# Adjusting the pressure of Nb (diamond) by volume per atom

At which volume per atom does Nb (diamond) have a pressure of −1.9 GPa, within 0.7 GPa? Calculations with revPBE in VASP provide the answer. The calculations can only be run at the following settings: 23.215, 24.27, 25.326, 26.381, 27.436, 28.491 and 29.547 Å³.

At 29.547 Å³, the starting point, the result is −5.6 GPa. As a smaller volume means a higher pressure, and the present value is too low, the search moves towards 26.381 Å³. With this setting we obtain 0.0 GPa.

The linear estimate from the last two runs is about 27.5 Å³. The nearest available setting is 27.436 Å³, and there the value is −2.3 GPa. This is within the tolerance of the target, so the search ends here.